Tuning the density of Ti4CN3 (C2/m) by biaxial strain in the (001) plane

Runs with PBEsol in SIESTA 5.4.2 search for the biaxial strain in the (001) plane that brings the density of Ti4CN3 (C2/m) to 5.24 g/cm³, within 0.01 g/cm³. The available settings are 0, +0.75, +1.5 and +2.25 %, and nothing in between can be run.

At 0 %, the first result is 5.35 g/cm³. The value so far is too high. Since stretching a crystal usually lowers its density, the next setting is +1.5 %. It gives 5.24 g/cm³. This lies within the tolerance. Done in two runs.